Calculations with PBE in FLEUR are used to find the biaxial strain in the (001) plane that gives SiGeSn2O8 (Cmmm) a minimum direct gap of 0.760 eV, with a tolerance of 0.020 eV. Runs are available at 0, +1.5, +3 and +4.5 % and at no intermediate or further settings.

The first run, at 0 %, gives 1.102 eV. The first run used a setting at one end of the available range, and the result was too high. Only settings on one side are therefore left, and +3 % was run next. It gave 0.829 eV. The last step went in the right direction but not far enough, so the next run is at +4.5 %. It gives 0.747 eV. This is sufficiently close to the target of 0.760 eV, so the search ends after three runs.